Here the question is which of 11 crystals that contain vanadium reaches a shear modulus of 39 GPa, give or take 4 GPa. The shear modulus is computed for one candidate at a time, with PET-MAD-S 1.6 in UPET.

Earlier calculations provide the volume per atom of all candidates, listed here.

| candidate | volume per atom (Å³) |
|---|---|
| LaLuV2O8 (I-4m2) | 13.95 |
| TaVSi2 (R-3m) | 15.54 |
| VW2Si3Ge3 (Cm) | 13.91 |
| V5Si (Cmmm) | 13.16 |
| Sc5ZrVTe2 (Amm2) | 22.51 |
| ScHfV2W2 (Imm2) | 17.36 |
| ScVSbP (P6_3mc) | 18.53 |
| HfV3N4 (R-3m) | 9.42 |
| TiVSiGe (Pm) | 14.39 |
| NbVSiGe (Pmmm) | 15.14 |
| V2W2Si5Ge3 (Pm) | 13.56 |

We can use a trend from earlier results for crystals that contain vanadium: those with a larger volume per atom mostly show a lower shear modulus.

The first candidate is ScHfV2W2, and its shear modulus comes out as 63 GPa. This is too high, so we move to a crystal with a larger volume per atom: ScVSbP, with 18.53 Å³. It gives 69 GPa. Contrary to the rule of thumb, ScVSbP takes us away from the target. More than the volume per atom is at play, so the search continues. Since the result is above the target, the next candidate should have a larger volume per atom. We choose Sc5ZrVTe2 (22.51 Å³), which gives 36 GPa. This matches the target of 39 GPa within the tolerance, so this crystal is the one we were looking for, found after three runs.